This search looks for the biaxial strain in the (001) plane that brings the mean nearest-neighbour distance of Li6HS2I (C2) to 2.193 Å within 0.003 Å, using SIESTA 5.4.2 with PBEsol+D3. The settings available for a run are -3, -1.5, 0, +1.5 and +3 %, and nothing in between.

The first run, at −1.5 %, gives 2.152 Å. Running +1.5 % next gives 2.181 Å. This setting was chosen because the value was too low and stretching a crystal usually moves its atoms apart. A straight line through the last two runs reaches the target at about +2.7 %. The nearest available setting is +3 %, which gives 2.195 Å. Since the value is within the tolerance, the workflow stops at this point.